For Ta2O5 (Pmmn), a maximum zone-centre vibration frequency of 927 cm⁻¹ is targeted, with a tolerance of 9 cm⁻¹. The biaxial strain in the (001) plane is varied, and each setting is calculated with PBEsol in the unnamed code. The search is restricted to 0, +1.5, +3 and +4.5 %, since runs are possible at these settings alone.

The search begins at 0 %, which gives 991 cm⁻¹. The first run was made at an extreme setting. Its result was too high. This left only the settings on one side as candidates. The next choice was +3 %, which gave 872 cm⁻¹. A linear estimate puts the target at roughly +1.6 %. The nearest setting, +1.5 %, gives 931 cm⁻¹. This result lies within the tolerance, so the search ends here.